### Finding the thickness of a film with (010) faces that gives HfTi3N2 (Amm2) the wanted density of states near the Fermi level

The question for HfTi3N2 (Amm2) is which thickness of a film with (010) faces puts its density of states near the Fermi level at 0.71 states/eV per atom, allowing 0.01 states/eV per atom either way. We find out with r2SCAN calculations in VASP. Calculations were possible only at 3.5, 6.9, 10.4 and 13.9 Å.

We start at 10.4 Å, which gives 0.66 states/eV per atom.

The value is below the target. With only one run we cannot tell which direction helps, so we try 3.5 Å as well, which gives 0.83 states/eV per atom.

The target lies between the results at 3.5 Å and 10.4 Å, so we try 6.9 Å, which lies between them. It gives 0.71 states/eV per atom.

The result is within the tolerance, so the search is complete after three runs in total.